## Finding a target minimum direct gap among crystals of space group Cm that contain nitrogen

We look for a minimum direct gap of 1.31 eV, within 0.09 eV, among 12 crystals of space group Cm that contain nitrogen. Each candidate is calculated in turn with PBE in VASP. The crystal structures were relaxed beforehand with PBEsol, a different method from the one used for these values.

For every candidate the mean atomic mass is known in advance. It is given in the table below.

```
candidate,mean atomic mass (u)
YScAl4N6,27.15
YSc3AlN5,32.08
Sc2In2BN5,40.04
ScAl4InN6,29.31
Sc3Al2InN6,32.31
Sc2GaIn2N5,45.93
AlGaIn3N5,51.12
Y2ScInN4,49.20
ScGaInN3,45.25
GaInN2,53.14
InBN2,38.41
ScAlGa2In2N6,43.76
```

The choice is guided by a trend seen earlier for crystals of space group Cm that contain nitrogen. Those with a higher mean atomic mass mostly show a smaller minimum direct gap.

For Sc2GaIn2N5, the first candidate, the result is 1.96 eV. The result is too high. We move to a crystal with a higher mean atomic mass, GaInN2 (53.14 u), which gives 0.50 eV. The linear estimate from the last two results is a mean atomic mass of about 49.14 u. The closest remaining candidate is Y2ScInN4 (49.20 u). It gives 1.35 eV. The result is within the tolerance. This is the crystal we were searching for.